This search runs through 12 crystals that contain indium one by one. It stops at a maximum zone-centre phonon frequency without LO shift of 165.98 cm⁻¹, within 20.00 cm⁻¹. All calculations use MACE-MPA-0 in MACE.

The table below gives the known mean atomic mass of each candidate.

| candidate | mean atomic mass (u) |
|---|---|
| Sc5InN6 (Cmmm) | 35.3 |
| TaInPb2O6 (I4/m) | 80.6 |
| YSc4In3N8 (Pm) | 45.3 |
| In4Sb2AsP (Cm) | 101.1 |
| YSc3Ga3In2As9 (P31m) | 74.3 |
| NaMn2InTe4 (I-42m) | 94.8 |
| GaIn2P3 (C222_1) | 65.4 |
| LuGa2InO6 (R3) | 52.5 |
| GaIn2As2P (P3m1) | 80.0 |
| Al3In3AsP5 (P3m1) | 54.6 |
| TiInH2O4 (Pm) | 28.6 |
| LaYIn2O6 (P3m1) | 55.3 |

Among crystals that contain indium, a higher mean atomic mass mostly goes with a lower maximum zone-centre phonon frequency without LO shift. Earlier results show this. The choice of candidate follows it.

The search starts with TiInH2O4. The result is 2962.61 cm⁻¹.

That is too high. The next candidate has a higher mean atomic mass: NaMn2InTe4, at 94.8 u. It gives 171.04 cm⁻¹.

The result matches 165.98 cm⁻¹. This crystal is the answer.